## Finding a set longitudinal speed of sound among crystals of space group P3m1

The question is which of 9 crystals of space group P3m1 reaches a longitudinal speed of sound of 4.86 km/s, within 0.10 km/s. Each candidate is calculated in turn, with PBEsol in VASP 6.6.1. The candidates, with their known mean atomic mass:

```
candidate,mean atomic mass (u)
TiAlN2,26
Al3Sb2As,67
MgCdHgS3,72
Si7C,26
Be3CdSeS3,39
MgTiAlInN4,34
LuScO3,54
AlCuAgIr,98
Si7Sn,39
```

The choice uses a trend seen before in crystals of space group P3m1. Crystals of this kind with a higher mean atomic mass mostly have a lower longitudinal speed of sound. Run 1 is for Si7Sn. It gives 6.88 km/s. This is too high. The next choice is Al3Sb2As, whose mean atomic mass is higher, at 67 u. It gives 4.95 km/s. This crystal is the one sought. The search ends.